# Target density for Li (fcc): search over share of Li replaced by Ag

Goal: a density of 0.32 g/cm³ for Li (fcc), within 0.50 g/cm³, by varying the share of Li replaced by Ag. All runs use PBEsol in SIESTA. Runs are possible only at 0, 25, 50, 75 and 100 %.

The search starts at 75 % with a result of 8.62 g/cm³. This is too high, and one run does not show which way to go, so a second run is made at 100 %. It gives 10.73 g/cm³. The direction was wrong. A run at 25 %, on the other side, gives 3.36 g/cm³. Not far enough yet. The run at 0 %, further in the same direction, gives 0.58 g/cm³. The run at 0 % gives 0.58 g/cm³, which meets the target of 0.32 g/cm³. The search took four runs.